# Searching crystals of 5 elements for a given shear modulus

Out of 12 crystals of 5 elements, which one has a shear modulus of 60.2 GPa, within 3.0 GPa? We calculate shear modulus one candidate at a time with SevenNet-l3i5 in SevenNet 0.13.0. From earlier calculations we already know the mean nearest-neighbour distance for every candidate. The table lists them.

```
candidate       structure  mean nearest-neighbour distance (Å)
Ca2MgCd2HgO6           Cm                                 2.20
Sc4Al3GaIn2N10         Cm                                 2.17
Mg2ZnAl2Si3N8          Pm                                 1.82
HfTiNbVSi8           Amm2                                 2.50
NaLiTaNbO6             C2                                 2.02
RbK2Ti3P3Br6        P-62m                                 2.67
Na4SiGeSO5             Cm                                 1.93
AlGa3In2Sb3As3         P1                                 2.59
ZrHfSiGeO8             P2                                 1.80
YScAlBiO6              R3                                 2.05
HfTiTaNbO8           Cmm2                                 2.03
SiGeSnPbO8             P2                                 1.90
```

In crystals of 5 elements, the trend from earlier results is that the shear modulus is mostly lower where the mean nearest-neighbour distance is larger. We'll let that guide the choice.

First up is HfTiTaNbO8: 75.1 GPa. Since the result is above the target, we pick Sc4Al3GaIn2N10 with its larger mean nearest-neighbour distance of 2.17 Å. That gives 88.1 GPa. So Sc4Al3GaIn2N10 took us further from the target, even though mean nearest-neighbour distance said otherwise. Mean nearest-neighbour distance is only a rough guide, and the search continues. Since the result is above the target, we pick HfTiNbVSi8 with its larger mean nearest-neighbour distance of 2.50 Å. That gives 61.0 GPa. That's within the tolerance of the target, so we have found our crystal.